Target: a density of 4.952 g/cm³ ± 0.009 g/cm³ for CdH2O2 (P-3m1), by adjusting the biaxial strain in the (0001) plane. Calculations: PBE+D3(BJ), Quantum ESPRESSO. The calculations can be run at -2.4, -1.6, -0.8 and 0 % and at no other settings.

Starting at -0.8 %, the result is 4.878 g/cm³. So far the result is too low. It is known that stretching a crystal usually lowers its density, so -2.4 % is the next setting to try. It gives 4.972 g/cm³. With the target between -2.4 % and -0.8 %, -1.6 % is the next setting. The result is 4.925 g/cm³. The closest result is 4.972 g/cm³ for -2.4 %, which is still outside the tolerance. Its neighbour setting gives a result on the other side of 4.952 g/cm³, so the target lies between -2.4 % and -1.6 %. A straight line through both results crosses the target at about -2.06 %.